Calculations with MACE-MPA-0 in MACE, made one candidate at a time, are used to find which of 12 crystals with the fluorite structure reaches a lattice parameter a of 6.5858 Å, within 0.0600 Å.

The mean atomic mass of each candidate is already known, and is listed below.

| candidate | mean atomic mass (u) |
|---|---|
| NbO2 | 41.63 |
| NiW2 | 142.12 |
| PtSn2 | 144.17 |
| NiAs2 | 69.51 |
| HgSn2 | 146.00 |
| RuSi2 | 52.41 |
| RuGe2 | 82.11 |
| ZrSe2 | 83.06 |
| CoCu2 | 62.01 |
| ZrO2 | 41.07 |
| BiO2 | 80.33 |
| CO2 | 14.67 |

Looking at earlier results for crystals with the fluorite structure, a higher mean atomic mass generally comes with a larger lattice parameter a. This trend, limited to crystals with the fluorite structure, shapes the search.

1. The first candidate is CO2, with a lattice parameter a of 4.4575 Å.
2. To bring the value up, the next choice has a higher mean atomic mass: NiW2, at 142.12 u, giving 5.7420 Å.
3. That is too low, so the next candidate should have a higher mean atomic mass: HgSn2, with 146.00 u. It gives 7.0991 Å.
4. Too high, so we turn to a lower mean atomic mass, choosing PtSn2 (144.17 u), which gives 6.5598 Å.

That settles it: this is the crystal that meets the target of 6.5858 Å.